The pressure is sought at which SF6 (Im-3m) has a lattice parameter a of 5.498 Å, to within 0.010 Å. The lattice parameter a is calculated with rev-vdW-DF2 using Quantum ESPRESSO. Calculations are available only at the following settings: 2, 4, 6 and 8 GPa.

The first run, at 8 GPa, gives 5.364 Å. It is known that pressure usually shortens the lattice parameters. As the value was too low, the search moved to 4 GPa, and the result was 5.493 Å. This is within the tolerance, and the search was stopped after two runs.